A worked search: matching a target change in volume per atom among point defects in crystals that contain sulfur

Our question: among 11 point defects in crystals that contain sulfur, which one has a change in volume per atom of -1.272 %, to within 0.100 %? Each candidate is calculated separately with r2SCAN+D3(BJ) in VASP 6.6.1. From earlier calculations, we already know the distance to the site's neighbours of each candidate. They are listed here.

```
candidate   crystal structure                      defect  mean distance to neighbours (Å)
ZrHf3Se3S5                 Cm   V-doped, cell of 24 atoms                            2.486
Sb2AsS2                  C2/m   I-doped, cell of 30 atoms                            2.918
Mo2SeS3                  Imm2   W-doped, cell of 24 atoms                            2.473
WMoSe2S2                 P3m1                    12.5% Sb                            2.773
Mo4Se5S3                 P3m1                     6.67% P                            2.418
TiSnTe2S2                P3m1  As-doped, cell of 24 atoms                            2.636
W4Te5S3                    Pm                    12.5% Ta                            2.736
GaS                  P6_3/mmc   P-doped, cell of 32 atoms                            2.286
MoSeS                  P6_3mc  Br-doped, cell of 24 atoms                            2.632
NbW3Se6S2                P3m1   P-doped, cell of 36 atoms                            2.402
W4Te2SeS5                  Cm                    12.5% Ta                            2.475
```

Earlier results for point defects in crystals that contain sulfur show that those with a larger distance to the site's neighbours mostly have a larger change in volume per atom. We can use this to guide our choice.

1. We start with WMoSe2S2 with 12.5% Sb. The calculation gives 1.294 %.
2. To bring the value down toward the target, we try Mo4Se5S3 with 6.67% P, with a smaller distance to the site's neighbours of 2.418 Å. The result is -1.261 %.

This is within the tolerance of the target, so this crystal is the one we were looking for.